The task is to find the pressure at which Si11Sn (C222) has a volume per atom of 15.5 Å³. A result within 0.1 Å³ counts. We use PET-OMat-S in UPET. Our choice is limited to 0, 3, 6 and 12 GPa. Any other setting is outside what we can compute.

Our starting point is 3 GPa. There the value is 16.0 Å³.

So far the value is too high. Since pressure lowers the volume per atom, the search moves to 6 GPa. That run gives 15.6 Å³.

This is close enough to the target of 15.5 Å³. We stop here.